# Finding the strain along [0001] under uniaxial stress at which Hf2TlC (P6_3/mmc) reaches a target mean nearest-neighbour distance

Here the strain along [0001] under uniaxial stress is varied until the mean nearest-neighbour distance of Hf2TlC (P6_3/mmc) comes to 2.4817 Å, allowing 0.0020 Å either way. Each run is an r2SCAN calculation in GPAW 26.7.0. Only the following settings can be run: -3, -1.5, 0, +1.5 and +3 %.

The first calculation is at -3 % and yields 2.4740 Å.

Here it helps to recall that stretching a crystal usually moves its atoms apart. The value is currently too low, so the next run uses 0 % and gives 2.4901 Å.

The linear estimate from the last two runs is about -1.6 %. The nearest setting I can use is -1.5 %, and it gives 2.4818 Å.

This result is close enough to 2.4817 Å, and the search ends after three runs.